Finding the pressure that gives BaO (rock salt) a target longitudinal speed of sound

The question is at which pressure the longitudinal speed of sound of BaO (rock salt) reaches 4.721 km/s, within 0.020 km/s. This is answered by calculations with PBEsol in Quantum ESPRESSO 7.5. Apart from 0, 1.5, 3 and 6 GPa, no settings are accessible to the runs.

The first run, at 0 GPa, gives 4.613 km/s.

A result that is too low at the edge of the range leaves only one direction open. Accordingly, 3 GPa was chosen next, giving 4.818 km/s.

A linear estimate from the last two runs puts the target at about 1.6 GPa. The closest setting available, 1.5 GPa, was used and gives 4.721 km/s.

That lies within the tolerance, and no further runs were needed.